Adjusting biaxial strain in the (0001) plane to reach a set volume per atom for Al3Ga4P7 (R3m)

Runs with PBE in VASP are used to locate the biaxial strain in the (0001) plane at which the volume per atom of Al3Ga4P7 (R3m) equals 20.673 Å³, within 0.060 Å³. The calculations can be done at -1, 0, +1 and +2 % and at no other settings.

Initial setting 0 %. Result: 20.855 Å³.

So far the value is too high. The next run uses -1 %, chosen because stretching a crystal usually gives it more volume. It gives 20.536 Å³. -1 % and 0 % are adjacent settings. The target 20.673 Å³ lies between their results, but neither is within tolerance. Closest: -1 %, with 20.536 Å³. Linear interpolation between the two reaches the target at about -0.6 %.